### Which share of Cd replaced by Mg gives CdPbO2 (P4mm) the wanted mean nearest-neighbour distance

This exercise finds the share of Cd replaced by Mg giving CdPbO2 (P4mm) a mean nearest-neighbour distance of 2.232 Å, within 0.020 Å. All runs are r2SCAN+rVV10 calculations in the unnamed plane-wave code. The calculations can be set up for the following settings and no others: 0, 33.3, 50, 83.3 and 100 %.

At 0 %, the first calculation yields 2.269 Å.
The first result, taken at an end of the range, was too high. This leaves only one direction open. Running with 33.3 % gives 2.180 Å.
The search ends without a setting inside the tolerance. The results for 0 % and 33.3 %, which are neighbours, enclose the target of 2.232 Å. Of these, 0 % comes closest with 2.269 Å. Drawing a straight line between them gives about 14 % for the target.